### Finding the pressure that gives MgZnO2 (P-6m2) the wanted band gap

At which pressure does the band gap of MgZnO2 (P-6m2) reach 3.05 eV, within 0.01 eV? I ran G0W0@PBE calculations in VASP to find out. Structures: relaxed earlier with PBEsol, then used as they were. Calculations were possible at 0, 1.5, 3 and 4.5 GPa, and at no other settings.

Starting point 0 GPa, result 3.00 eV. First run: an extreme setting, and the value is too low. There is nothing further out in that direction, so the search moves the other way. 3 GPa gives 3.09 eV. The last two runs, joined by a straight line, hit the target at roughly 1.7 GPa. 1.5 GPa is the nearest setting I can use, and it gives 3.04 eV. So 1.5 GPa it is, with 3.04 eV, close enough to 3.05 eV. That took three runs.